Finding a crystal with a chosen volume per atom among crystals of space group P4/mmm

Which of 12 crystals of space group P4/mmm had a volume per atom of 16.943 Å³, within 0.300 Å³? To find out, we calculated the volume per atom of one candidate at a time, using r2SCAN in the unnamed plane-wave code. To guide the search, we used the mean atomic mass, which was already known for all candidates. The table below gives it.

| candidate | mean atomic mass (u) |
|---|---|
| Ta5W4Mo | 173.6 |
| Zr3NbN4 | 52.8 |
| SrTi2GeO6 | 35.2 |
| TiTaSi2 | 71.2 |
| Mg3ZnO4 | 25.3 |
| Na2ClF | 25.1 |
| NbIr | 142.6 |
| CrMoC2 | 43.0 |
| Ga2CoNi | 64.3 |
| Ta2RuW | 161.7 |
| Sn4Te2SeS | 105.1 |
| Ta2PtW | 185.2 |

From earlier results we knew that, for crystals of space group P4/mmm, the volume per atom mostly rose with the mean atomic mass. So when we needed a larger volume per atom, we looked at candidates with a higher mean atomic mass.

Our first calculation was for Zr3NbN4, which gave 11.735 Å³. Since the value was too low, the next candidate needed a higher mean atomic mass. We took NbIr (142.6 u), which gave 15.848 Å³. A straight line through the last two results gave about 166.5 u for the mean atomic mass we needed. The closest candidate still available was Ta2RuW, at 161.7 u, and it gave 16.263 Å³. This was too low, so next we chose a crystal with a higher mean atomic mass: Ta5W4Mo, whose mean atomic mass is 173.6 u. It gave 16.747 Å³. That was close enough, and we had found the crystal we were after.